We sought the strain along [010] under uniaxial stress at which the density of CeSi (Pnma) reaches 6.03 g/cm³, within 0.01 g/cm³, using PBE calculations in VASP. Runs can be carried out only at -3, -2, -1 and 0 %, with no intermediate settings.

A first calculation at 0 % gives a value of 6.00 g/cm³. With the current value too low, the choice of the next setting follows from the fact that stretching a crystal usually lowers its density. Accordingly, -2 % is calculated next and yields 6.06 g/cm³. From a straight line through the last two points, the target should lie at roughly -1.0 %. The run at -1 %, the nearest setting available, yields 6.03 g/cm³. This value is within the tolerance, so the search ends after three runs.